Finding the strain along [001] under uniaxial stress that gives Si4Ge3SnC2 (Cm) a target volume per atom

For Si4Ge3SnC2 (Cm), I want the strain along [001] under uniaxial stress that puts the volume per atom at 17.45 Å³, within 0.02 Å³. The runs use PBEsol in VASP. I can give results for -2, -1, 0, +1 and +2 % only, since these are the settings at which runs are possible.

My first run is at 0 % and yields 17.21 Å³. The last result was too low. Since stretching a crystal usually gives it more volume, the target lies toward +1 %, and that run gave 17.32 Å³. A linear estimate from the last two runs puts the target near +2.2 %, so I run at +2 %, the closest available setting. It gives 17.44 Å³. That is close enough to the target of 17.45 Å³, and the search ends here.